At what number of layers does the minimum direct gap of B2O3 (R-3c) reach 5.8 eV, within 0.1 eV? This is determined by calculations with LDA in Quantum ESPRESSO. The structures used were those relaxed previously with r2SCAN+rVV10, a separate method. The runs are restricted to the settings 1, 2, 3 and 4 layers. Intermediate values cannot be computed.

At 4 layers, the first calculation yields 5.0 eV. The first value, obtained at the extreme setting, falls short of the target. Only one side is left open, and the next run, with 3 layers, gives 5.1 eV. Moving in the same direction, the next run is made at 1 layer, since the last step fell short. The result is 5.8 eV. Since this is within the tolerance, the search is closed, having taken three runs in total.